# Finding the biaxial strain in the (001) plane at which Hg2SnSe4 (I-4) has a desired density

To establish the biaxial strain in the (001) plane at which the density of Hg2SnSe4 (I-4) equaled 7.47 g/cm³ to within 0.01 g/cm³, a series of LDA calculations was run in VASP. Only the settings -3, -2, -1 and 0 % were available for the calculations.

The first run, at -2 %, gave 7.54 g/cm³. It is known that stretching a crystal usually lowers its density. As the current value was too high, -1 % was tried next and yielded 7.48 g/cm³. This met the target of 7.47 g/cm³ within the tolerance, completing the search after two runs.